Which of 15 crystals of space group P4/m has a maximum zone-centre phonon frequency without LO shift of 321.3 cm⁻¹, within 30.0 cm⁻¹? The candidates were calculated one at a time with PET-OMat-S in UPET to answer this.

Known from earlier work, the bulk modulus of each candidate appears in the table below.

```
candidate  bulk modulus (GPa)
Fe5Co4Pd                  172
Mg4GaNi5                   96
Ta2In3                    104
Li2TaNbO6                 145
Li2TaAsO6                 162
Li2TaSbO6                 151
Ta2Ga3                    136
Al5NiRh4                  180
Li2VSbO6                  152
Li2BiSbO6                 117
Cs2SnPbI6                  15
MgHf11Si8                 136
GaNi5Hg4                  118
Li2TaPO6                  181
HfTi5Sn4                  103
```

Earlier results for crystals of space group P4/m show that those with a higher bulk modulus mostly have a higher maximum zone-centre phonon frequency without LO shift, and this guided the choice of candidates.

The search begins with Cs2SnPbI6, which gives a maximum zone-centre phonon frequency without LO shift of 106.9 cm⁻¹. The value is too low, which points to a crystal with a higher bulk modulus, and Mg4GaNi5, whose bulk modulus is 96 GPa, yields 325.0 cm⁻¹. The value is close enough to 321.3 cm⁻¹ to identify this crystal as the one sought, after two runs.